We look for the pressure that brings the band gap of KBr (rock salt) to 4.55 eV, with a tolerance of 0.05 eV. Each run uses PBE in the unnamed code. You can run the calculation only at -2, -1, 0, 0.3, 0.7, 1.5, 3, 5, 7.5 and 10 GPa.

The first run, at 0 GPa, gives 4.31 eV. The value is below the target. A single run gives no direction, so you try 1.5 GPa next and get 4.55 eV. The value is within the tolerance, and the search ends after two runs.